Search over biaxial strain in its plane for a chosen minimum direct gap of WS2 (single layer)

The question was at which biaxial strain in its plane the minimum direct gap of WS2 (single layer) would be 1.910 eV, with a tolerance of 0.030 eV. It was answered by runs with revPBE in Quantum ESPRESSO. Only the settings -2, -1, 0, +1 and +2 % were open to calculation.

A first calculation at 0 % yielded 1.766 eV.

The result was too low, and by itself it could not show the direction to take. A run at -1 % followed and gave 1.903 eV. With 1.903 eV at -1 %, the target of 1.910 eV was met after two runs.